Target: band gap of 1.70 eV, tolerance 0.10 eV. Candidates: 11 crystals that contain mercury. Method: HSE06. Program: VASP. Calculations are made one candidate at a time. The crystal structures were relaxed beforehand with PBEsol.

For guidance, the previously known mean atomic mass of each candidate is listed.

\begin{tabular}{lrr}
\hline
candidate & structure & mean atomic mass (u) \\
\hline
MgCdHgS3 & P3m1 & 72.25 \\
CdCu4HgSi2Se8 & Pm & 78.45 \\
Zn2Hg2Te2SeS & P3m1 & 112.27 \\
HgSO4 & Pmn2\_1 & 49.44 \\
Cd2HgSe3 & I-4m2 & 110.39 \\
Cd4Hg4SeS7 & Pm & 97.21 \\
Hg6TeS5 & P31m & 124.29 \\
HgF2 & fluorite & 79.53 \\
Hg2SeS & R3m & 128.05 \\
Cd3Hg3Se5S & P3m1 & 113.83 \\
ZnHgSnSe3S & P1 & 93.38 \\
\hline
\end{tabular}

In earlier results for crystals that contain mercury, crystals with a higher mean atomic mass mostly had a smaller band gap, and this is used to direct the search. The search begins with Cd2HgSe3, which gives 0.94 eV. Since the value falls short of the target, the search moves to a lower mean atomic mass. ZnHgSnSe3S, at 93.38 u, gives 1.71 eV. The search is complete: the crystal sought has been identified after two runs.